Finding the pressure that gives Ta4NbC5 (I4/mmm) a desired volume per atom

The question here is at which pressure the volume per atom of Ta4NbC5 (I4/mmm) reaches 11.10 Å³, within 0.01 Å³. Calculations with PBE in Quantum ESPRESSO are used to answer it. Calculations are available only at the following settings: 0, 2, 4 and 8 GPa.

The search opens with a run at 0 GPa, which gives 11.21 Å³.

With the result too high, we can rely on a simple physical fact: pressure lowers the volume per atom. The setting that this suggests next is 2 GPa, and it gives 11.14 Å³.

A linear estimate from the last two points puts the target near 3.1 GPa, so we run at 4 GPa, the closest setting, and obtain 11.08 Å³.

Between 2 GPa and 4 GPa the result passes through 11.10 Å³, but no available setting lies close enough to it. The best we can offer is 4 GPa, which gives 11.08 Å³. If the results change linearly between the two settings, the target would be met at about 3.3 GPa.

For reference, all of the runs discussed so far are collected in the following table in the order in which they were made.

| pressure (GPa) | volume per atom (Å³) |
|---|---|
| 0 | 11.21 |
| 2 | 11.14 |
| 4 | 11.08 |